A crystal with the wanted mean nearest-neighbour distance among crystals of space group I-42d

The question was which of these 9 crystals of space group I-42d has a mean nearest-neighbour distance of 1.9930 Å, give or take 0.0100 Å. I ran the candidates one by one with PBE+D3 in SIESTA 5.4.2. Each candidate's mean atomic mass was already available:

| candidate | mean atomic mass (u) |
|---|---|
| ZnSnAs2 | 83.5 |
| MgSnP2 | 51.2 |
| LiInTe2 | 94.2 |
| GaAgTe2 | 108.2 |
| LiGaTe2 | 83.0 |
| MgSiP2 | 28.6 |
| MgZnO2 | 30.4 |
| ZnGeAs2 | 72.0 |
| AlAgTe2 | 97.5 |

The choice follows a trend seen for crystals of space group I-42d: where the mean atomic mass is higher, the mean nearest-neighbour distance is mostly larger too.

The first run was for LiInTe2. It gave a mean nearest-neighbour distance of 2.7489 Å. That is too high, so I picked a crystal with a lower mean atomic mass: MgZnO2, at 30.4 u. It gave 1.9900 Å. This one fits, so I stopped here.